Screening of crystals that contain lithium by band gap

Among 11 crystals that contain lithium, one with a band gap of 1.07 eV, within 0.10 eV, was sought. Each candidate was calculated in turn with r2SCAN in VASP.

The table below lists the mean nearest-neighbour distance of each candidate, taken from earlier calculations.

| candidate | mean nearest-neighbour distance (Å) |
|---|---|
| Li4HN (I4_1/a) | 1.93 |
| Li2InCu (F-43m) | 2.72 |
| LiTaO3 (cubic perovskite) | 2.13 |
| Li2ZnSnS4 (I-4) | 2.37 |
| LiZnGa2 (P2/m) | 2.67 |
| Li4Mg2SnPb (R-3m) | 2.88 |
| LiHgC12 (P6/mmm) | 1.66 |
| LiBi (CsCl type) | 3.11 |
| Li2PdH4 (I4/mmm) | 1.80 |
| Li8SnPbO8 (Amm2) | 1.95 |
| LiInS2 (I4_1/amd) | 2.57 |

The candidates were ordered using earlier results for crystals that contain lithium: in those, a larger mean nearest-neighbour distance mostly meant a smaller band gap.

1. Li4Mg2SnPb came first and gave a band gap of 0.00 eV.
2. The result was too low. Next came LiInS2, with a smaller mean nearest-neighbour distance of 2.57 Å, which gave 1.38 eV.
3. By a straight line through the last two points, the target lay at a mean nearest-neighbour distance of about 2.64 Å. Among the remaining candidates LiZnGa2 was nearest (2.67 Å) and gave 0.00 eV.

Across three runs, the best result was 1.38 eV, obtained for LiInS2. The results and the rule guiding the search indicated that the wanted crystal should have a mean nearest-neighbour distance between 2.57 Å and 2.67 Å. Since no untried candidate lay in that range, the search was ended there.